### Finding the thickness of a hydrogen-capped film with (110) faces that gives C (diamond) a chosen electron affinity

Our question is at what thickness of a hydrogen-capped film with (110) faces the electron affinity of C (diamond) reaches 0.700 eV, allowing a tolerance of 0.006 eV. To answer it, we run calculations with r2SCAN in VASP. Only 3.8, 8.8, 13.8 and 18.9 Å are available as settings for the runs, and any answer must be chosen from among them.

At 18.9 Å, the starting point of the search, the result is 0.580 eV. Since the first run sat at the edge of the available settings and its value was too low, all remaining candidates lie on one side. Of these, 8.8 Å comes next, and it gives 0.606 eV. That step helped, though not enough. Going further, to 3.8 Å, we get 0.700 eV. That result is close enough to the target, 0.700 eV, and the search ends after three runs.